Screening crystals that contain strontium by net spin moment per atom

A net spin moment per atom of 0.24 μB, within 0.03 μB, is sought among 10 crystals that contain strontium. The net spin moment per atom of each candidate is obtained separately from a PBEsol calculation in FLEUR MaX-R8.1. Earlier calculations have already provided the density of states near the Fermi level of every candidate, summarised in the table that follows.

| candidate | structure | DOS within 0.2 eV of the Fermi level (states/eV per atom) |
|---|---|---|
| SrZrFe4Ge4 | C2/m | 0.645 |
| SrMn2Sb2 | P-3m1 | 1.198 |
| SrMn2P2 | P-3m1 | 0.686 |
| SrRu2PbO6 | Fm-3m | 0.560 |
| Sr2VReO6 | Fm-3m | 0.420 |
| Sr2TiRuO6 | P4/mmm | 0.345 |
| Sr2TiCrTe6 | P-3m1 | 0.579 |
| BaSrRu2O6 | Fm-3m | 0.616 |
| Sr2IrS2O2 | I4/mmm | 0.649 |
| SrFeSiO2 | P4/mmm | 0.535 |

Among crystals that contain strontium, a higher density of states near the Fermi level has generally gone together with a larger net spin moment per atom in earlier results, which helps to decide which candidate to try.

The crystal SrMn2Sb2 comes first, and its net spin moment per atom turns out to be 1.30 μB. As the result is too high, the search moves to a lower density of states near the Fermi level and takes BaSrRu2O6 (0.616 states/eV per atom), which comes out at 0.26 μB. The result lies within the allowed deviation from the target, and this crystal ends the search.